**Finding the volume per atom that gives YB (rock salt) a chosen pressure**

My aim was to find the volume per atom for which the pressure of YB (rock salt) comes to 0.3 GPa with an accuracy of 0.1 GPa. I did this with PBEsol in the unnamed code. Only 17.806, 18.484, 18.548 and 18.919 Å³ could be used as settings in my runs.

The first calculation was at 18.919 Å³, and the result was -1.8 GPa. The value so far was too low. Since a smaller volume means a higher pressure, I moved to 18.548 Å³, which gave 0.0 GPa.

I drew a straight line through my last two results, which crosses the target near 18.486 Å³. The nearest setting available was 18.484 Å³, giving 0.3 GPa. Since this lies within the tolerance, I took it as the final result and stopped.